# Picking out a crystal of wanted formation energy from crystals that contain germanium

We search 11 crystals that contain germanium for one with a formation energy of -0.229 eV/atom, within 0.050 eV/atom, computing candidates one by one with r2SCAN in VASP 6.6.1. Earlier calculations give the volume per atom of each candidate, listed below.

```json
[
  {"candidate": "Ti3WSi2Ge2", "structure": "Pmm2", "volume per atom (Å³)": 15.350},
  {"candidate": "HfGeO4", "structure": "P2_1/c", "volume per atom (Å³)": 10.815},
  {"candidate": "ZnAu2GeTe4", "structure": "I-4", "volume per atom (Å³)": 29.867},
  {"candidate": "GeSnS2", "structure": "P4/mmm", "volume per atom (Å³)": 22.199},
  {"candidate": "Ge2SnS2O4", "structure": "P1", "volume per atom (Å³)": 17.870},
  {"candidate": "ScAuGe", "structure": "half-Heusler", "volume per atom (Å³)": 20.234},
  {"candidate": "ZrTaSiGe", "structure": "Pmmm", "volume per atom (Å³)": 17.386},
  {"candidate": "Au2GeSe3", "structure": "Imm2", "volume per atom (Å³)": 25.293},
  {"candidate": "NaLiAu2Ge2", "structure": "Imm2", "volume per atom (Å³)": 18.947},
  {"candidate": "Si3Ge4Sn", "structure": "Cc", "volume per atom (Å³)": 22.939},
  {"candidate": "Zr3Ge2PbC2", "structure": "Cmm2", "volume per atom (Å³)": 22.252}
]
```

Among crystals that contain germanium, a larger volume per atom has mostly gone with a higher formation energy in earlier results, and the search uses this as a guide.

First up is ZnAu2GeTe4: -0.164 eV/atom. The value lies above the target. Next is Si3Ge4Sn, whose volume per atom of 22.939 Å³ is smaller, and it gives 0.075 eV/atom. Contrary to the rule of thumb, Si3Ge4Sn moved further from the target. Volume per atom alone does not decide the outcome, and we carry on. With the result too high, we turn to ScAuGe, which has a smaller volume per atom (20.234 Å³). Result: -0.786 eV/atom. A straight line through the last two results puts the target at a volume per atom of about 21.984 Å³. Of the candidates left, GeSnS2 comes nearest with 22.199 Å³, and it gives -0.226 eV/atom. Here the search ends, since this is the crystal that was looked for.